For HfTi7Si7Ge (Pm), the density depends on the pressure. The aim is to find the setting that gives 5.386 g/cm³ within a tolerance of 0.008 g/cm³, and PET-OMat-S calculations in UPET 0.3.1 are used for this. Only a limited set of settings is available for the calculations, namely 0, 1.5, 3 and 4.5 GPa.

The first run, at 4.5 GPa, gives 5.435 g/cm³. The next setting is fixed by the observation that pressure raises the density. As the present value is too high, the run is made at 1.5 GPa. It gives 5.330 g/cm³. From a linear estimate based on the last two results, the target should be reached near 3.1 GPa. The run is therefore made at 3 GPa, the closest setting available, and 5.383 g/cm³ is obtained. This value is accepted, as it lies within the tolerance of the target.